For La2AlSi (Amm2), we look for the biaxial strain in the (010) plane that gives a density of 5.072 g/cm³ within 0.010 g/cm³, using optB88-vdW calculations in CP2K. The setup permits runs at -4.5, -3, -1.5 and 0 %. No intermediate or further settings enter the calculation.

We start at 0 % and obtain 4.986 g/cm³. The current value is too low. Since stretching a crystal usually lowers its density, the search moves to −1.5 %, which gives 5.076 g/cm³. That meets the tolerance, so no further run is needed.